Which of 12 crystals of three elements has a Young's modulus of 78.32 GPa, within 4.00 GPa? The Young's modulus is calculated one candidate at a time with RPBE in GPAW.

Earlier calculations provide the volume per atom for all candidates. They are listed here.

| candidate | volume per atom (Å³) |
|---|---|
| SiGeSn2 (P-4m2) | 29.70 |
| GaAlSb2 (P-4m2) | 30.91 |
| Al2AsP (R3m) | 22.67 |
| Ge4Te3S (Pm-3m) | 26.23 |
| HfPtSi (half-Heusler) | 19.30 |
| Al2InAs3 (P3m1) | 26.05 |
| Al2GaAs3 (P3m1) | 24.29 |
| NbVC2 (P4/mmm) | 10.42 |
| Al3As2P (P3m1) | 23.15 |
| Al2SbAs (P-4m2) | 27.34 |
| Ge4TeS3 (Pm-3m) | 22.73 |
| GaAlAs2 (P-4m2) | 24.39 |

Among crystals of three elements, earlier results link a larger volume per atom to a lower Young's modulus in most cases. We use this to choose.

1. First candidate: NbVC2. Result: 482.54 GPa.
2. The result exceeds the target. We move to SiGeSn2, with a larger volume per atom of 29.70 Å³, and get 76.63 GPa.

This is the crystal sought. The search ends after two runs.